# Searching among crystals with the Heusler structure for a crystal with a chosen transverse speed of sound

Calculations at the PBEsol level in Quantum ESPRESSO 7.5 are used here to find, one by one, which of 12 crystals with the Heusler structure has a transverse speed of sound of 3.96 km/s, within 0.05 km/s. Earlier calculations already provide mean nearest-neighbour distance for all candidates, summarised in this table.

```
candidate  mean nearest-neighbour distance (Å)
NaLi2Sb                                 2.9296
V2WMo                                   2.6334
TaAlNi2                                 2.5629
Ba2AuP                                  3.3605
Ga2IrRu                                 2.5960
Ga2CoRu                                 2.5290
TaAlFe2                                 2.5300
LiCu2Si                                 2.4542
VInFe2                                  2.5460
VGaFe2                                  2.4426
Ga2RhRu                                 2.5864
NaLi2As                                 2.7627
```

For crystals with the Heusler structure, earlier results indicate that transverse speed of sound mostly falls where mean nearest-neighbour distance is larger. The search uses this to pick candidates.

For the first candidate, VInFe2, the transverse speed of sound comes out at 3.16 km/s.

The value lies below the target. A candidate with a smaller mean nearest-neighbour distance is needed. VGaFe2, at 2.4426 Å, gives 3.95 km/s.

The search is complete after two runs, since this crystal meets the target.